Task: find the shear strain between [100] and [010] at which the minimum direct gap of TaVO5 (P2_1/m) reaches 1.90 eV, within 0.01 eV. Calculations with SCAN in VASP. Structures relaxed beforehand with PBEsol. Runs are available only at 0, +2.25, +4.5 and +6.75 %.

Initial setting +4.5 %, result 1.88 eV.

Low by more than the tolerance. Second point at 0 %: 1.97 eV.

Bracketed by 0 % and +4.5 %. Run at +2.25 %, in between: 1.90 eV.

That meets the tolerance. No further runs needed.

All runs described above, in the order they were made:

| strain (%) | minimum direct gap (eV) |
|---|---|
| 4.5 | 1.88 |
| 0 | 1.97 |
| 2.25 | 1.90 |